**Screening of crystals that contain palladium for a target bulk modulus**

The task is to find which of 10 crystals that contain palladium has a bulk modulus of 79.1 GPa, within 5.0 GPa. Single-candidate runs with PBE in GPAW 26.7.0 are used. Earlier calculations give the following values of the formation energy for the candidates.

```
candidate     structure  formation energy (eV/atom)
LiGa2Pd         Heusler                       -0.53
Pd3Ru        Cu3Au type                        0.20
PdPtSi     half-Heusler                       -0.66
PdSi          CsCl type                       -0.25
Mg3Pd        Cu3Au type                       -0.36
CoPdSi     half-Heusler                       -0.37
Co3Pd        Cu3Au type                        0.06
LuPd2            I4/mmm                       -0.78
YPdBi      half-Heusler                       -0.96
PdAs2              Pa-3                       -0.31
```

In earlier results for crystals that contain palladium, formation energy and bulk modulus mostly rise together, with a higher formation energy corresponding to a higher bulk modulus. Candidates are chosen accordingly.

LiGa2Pd is taken first. Result: 84.8 GPa. The value is above the target. The next candidate, LuPd2, has a lower formation energy (-0.78 eV/atom) and gives 110.1 GPa. The rule fails for LuPd2, whose result is further from the target. The formation energy is not all that counts. Since the result exceeds the target, the search turns to YPdBi, whose formation energy is lower, at -0.96 eV/atom. Its result is 78.6 GPa. This meets the target within the tolerance, and the search among the crystals ends here.